I want to know at which share of Si replaced by Pb the lattice parameter a of HfNiSi (half-Heusler) comes to 6.078 Å, within 0.020 Å. To find out, I run PBEsol calculations in VASP. I can only run the calculation at the following settings: 0, 25, 50, 75 and 100 %.

At 0 % the calculation gives 5.720 Å.

Since I began at an extreme setting and the value was too low, every remaining candidate lies on one side of it. I therefore move to 25 % and obtain 5.824 Å.

The linear estimate from the last two runs puts the target at about 86 %. The nearest setting I can use is 75 %, and there I get 6.022 Å.

Fitting a straight line through the two latest runs, I estimate 89 %. At 100 %, the closest setting available, the value is 6.119 Å.

The search ends without a match. 75 % and 100 % are neighbouring settings whose results bracket 6.078 Å, yet both miss the tolerance. I report 100 % as the closest, at 6.119 Å, and a linear interpolation puts the target near 89 %.